The aim was a band gap of 0.16 eV for SiGeSn2Se8 (single layer), with a tolerance of 0.01 eV, reached by varying the biaxial strain in its plane. All runs were done in GPAW at the PW91 level. Runs were available for 0, +1.2, +2.4 and +4.8 %, and only for these.

A first run was made at +4.8 %. It gave 0.25 eV.

With the first run at the end of the range and its value too high, only one direction was left to search. The run at +1.2 % followed and returned 0.19 eV.

The straight line through the last two points crossed the target at about -0.6 %. At 0 %, the nearest setting, the result was 0.16 eV.

Since this met the target within the tolerance, the search was complete after three runs.